# Searching crystals that contain germanium for a chosen bulk modulus

The aim is to find, among 9 crystals that contain germanium, one with a bulk modulus of 191 GPa, within 6 GPa. Candidates are calculated one after another with RPBE in GPAW 26.7.0.

The mean nearest-neighbour distance of each candidate is known from earlier calculations:

| candidate | mean nearest-neighbour distance (Å) |
|---|---|
| Ge4Te3S (Pm-3m) | 2.971 |
| SiGeSn2 (P-4m2) | 2.673 |
| GeO2 (rutile) | 1.911 |
| GeC (rock salt) | 2.200 |
| Ge3As4 (P-43m) | 2.528 |
| Ge4TeS3 (Pm-3m) | 2.833 |
| GeSiC2 (P4/mmm) | 2.130 |
| SiGe (zinc blende) | 2.448 |
| SiGe (P-6m2) | 2.436 |

Earlier results for crystals that contain germanium show that those with a larger mean nearest-neighbour distance mostly have a lower bulk modulus. This guides the choice of the next candidate.

For a start, SiGe (zinc blende) is taken. Its bulk modulus is 70 GPa. That is too low, so the next candidate has a smaller mean nearest-neighbour distance: GeSiC2, with 2.130 Å. It gives 191 GPa. This crystal meets the target, which ends the search after two runs.